Solving for strain along [0001] under uniaxial stress: the uniaxial stress of Si3Ge (P3m1)

Which strain along [0001] under uniaxial stress yields a uniaxial stress of 1.66 GPa (within 0.30 GPa) for Si3Ge (P3m1)? We answer with PBE calculations in VASP. Only -1.6, -0.8, +0.8 and +1.6 % are available as settings for the runs.

We start at +1.6 % and obtain 2.87 GPa. The current result is too high. We use the fact that more stretching needs more tensile stress and choose +0.8 % as the next setting. This run gives 1.46 GPa. The result meets the target 1.66 GPa within the tolerance, and we stop here after two runs. If we interpolate between the runs, the value reaches exactly 1.66 GPa at about +0.913 %.